This brief seeks the shear strain between [0001] and [1-100] that brings the mean nearest-neighbour distance of WN (WC type) to 2.1156 Å within 0.0030 Å, using HSE03 in the unnamed plane-wave code. The available settings are limited to 0, +2.25, +4.5 and +6.75 %.

The search starts at 0 %, which gives 2.1814 Å.

The search began at one end of the range, where the value came out too high. Moving to the only side left, +4.5 % gives 2.1350 Å.

The straight line through the two most recent runs meets the target at about +6.4 %. At +6.75 %, the nearest setting, the result is 2.1142 Å.

The result is close enough to the target, and no further runs are needed.